Screening crystals of four elements by minimum direct gap

This search runs through 9 crystals of four elements one by one. It stops at a minimum direct gap of 0.59 eV, within 0.10 eV. All calculations use optB88-vdW in CP2K. The structures were relaxed beforehand with PBEsol. The mean atomic mass of all candidates is already at hand:

```
candidate   structure  mean atomic mass (u)
Cs2AgAuCl6     I4/mmm                    78
TlBiTeSe          R3m                   155
Li6HS2Cl           C2                    14
YScInN3          I4mm                    48
Sc2GaIn2N5        R3m                    46
TaNbAg2O6         R-3                    59
BaSrTi2O6        I4mm                    42
Ba2ZnWO6        Fm-3m                    62
LaYV2O8         I-4m2                    38
```

The choice is guided by earlier results for crystals of four elements. There, a higher mean atomic mass usually means a smaller minimum direct gap. The first candidate is TlBiTeSe. Its minimum direct gap comes out at 0.23 eV. The result is too low. Next is Cs2AgAuCl6, with a lower mean atomic mass (78 u). It gives 0.59 eV. This crystal fits the requirement. No further candidates are needed.